Which of these 11 crystals that contain ruthenium has a volume per atom of 10.029 Å³, within 0.100 Å³? The volume per atom is calculated with r2SCAN in GPAW 26.7.0, one candidate at a time.

To guide the choice, the mean atomic mass is known for all candidates:

```
candidate    structure  mean atomic mass (u)
NbCoRu2         P4/mmm                  88.5
Nb2Al3CuRu4       Amm2                  73.5
Ru4BiP            P4mm                 107.4
TaRu3W4         P4/mmm                 152.4
TiNb2Ru3        P4/mmm                  89.5
Sr2HfRuO6         I4/m                  55.1
TiTa4Ru5        P4/mmm                 127.7
Al6CoPtRu4      P4/mmm                  68.3
TiRuCN            P3m1                  43.7
CoIrRuW           Pmmm                 134.0
Ti3Ta2Ru5         P2/m                 101.1
```

The choice here is guided by earlier results for crystals that contain ruthenium, where a higher mean atomic mass has mostly come with a larger volume per atom. First up is Ti3Ta2Ru5, with a result of 14.997 Å³. Too high. Moving to a lower mean atomic mass, the next choice is TiRuCN (43.7 u), which yields 10.026 Å³. This is the crystal that was being looked for, so the search ends here.